The task is to find, among 10 films that contain titanium, a crystal with a work function of 4.47 eV, within 0.05 eV. Candidates are calculated one after another with PBEsol in VASP 6.6.1.

The table below lists the mean nearest-neighbour distance of every candidate, taken from earlier calculations.

```
candidate	crystal structure	film	mean nearest-neighbour distance (Å)
TiAu2(100)	I4/mmm	5.1 Å	2.688
Ti3Sn2Sb2(001)	C2/m	10.7 Å	2.736
TiMo(110)	CsCl type	6.6 Å	2.664
Hf2TiSi3(100)	–	10 Å, Ti at the surface	2.526
TiTaNbC3(110)	I4mm	4.4 Å	2.131
ZrTi4N5(001)	Immm	15.1 Å	2.065
TiTa2W2C5(110)	I4/mmm	4.4 Å	2.106
TiAlN2(11-20)	P3m1	7.9 Å	1.872
Hf2TiC3(10-10)	P-3m1	8.3 Å	2.123
TiMoN2(11-20)	P-6m2	8.5 Å	2.062
```

Earlier results for films that contain titanium show that those with a larger mean nearest-neighbour distance mostly have a larger work function. This guides the choice of the next candidate. The calculation for Hf2TiSi3(100), the first candidate, yields 3.17 eV. The result falls short of the target. The next candidate therefore has a larger mean nearest-neighbour distance: Ti3Sn2Sb2(001) (2.736 Å), which gives 4.47 eV. The target is met by Ti3Sn2Sb2(001), which gives 4.47 eV.